This search goes through 14 crystals that contain oxygen one at a time, calculating the density with PBE in the unnamed plane-wave code, until one reaches 10.4 g/cm³ within 0.3 g/cm³. The mean atomic mass is available for all the candidates, as follows.

| candidate | mean atomic mass (u) |
|---|---|
| AlO3 (R-3m) | 18.74 |
| TiO2 (P-3m1) | 26.62 |
| ZnCd3O4 (P-4m2) | 58.33 |
| B5O (P6/mmm) | 11.67 |
| MgZr2O2 (P6/mmm) | 47.75 |
| Pb3O2 (P-3m1) | 130.72 |
| Ga3O2 (Pm-3m) | 48.23 |
| ZnBe2Te2O (P-3m1) | 59.10 |
| Al2O3 (Pnnm) | 20.39 |
| CdHg2O3 (C2) | 93.60 |
| Sn2TeO3 (R-3m) | 68.84 |
| In2O3 (Ia-3) | 55.53 |
| TaBiO (P4/nmm) | 135.31 |
| Cd2Hg3O5 (C2/m) | 90.66 |

For crystals that contain oxygen, earlier data show a higher density mostly accompanying a higher mean atomic mass. That trend informs which candidate comes next.

The first candidate is AlO3, and its density comes out as 2.7 g/cm³.

Since that is too low, Pb3O2 is run next for its higher mean atomic mass (130.72 u). It gives 10.4 g/cm³.

This crystal meets the target of 10.4 g/cm³, so no further candidates need checking.